## Which pressure gives NaLiSO (P3m1) the wanted lattice parameter a

The aim is to find the pressure at which NaLiSO (P3m1) has a lattice parameter a of 3.766 Å, to within 0.020 Å. Calculations use PBE in ABINIT. Only the settings 0, 5, 10 and 20 GPa can be computed, and the search is restricted to them.

At 0 GPa, the first result is 4.047 Å. The value so far is too high. Since pressure usually shortens the lattice parameters, the next run moves to 10 GPa. It gives 3.757 Å. The result is close enough to 3.766 Å, and no further runs are needed.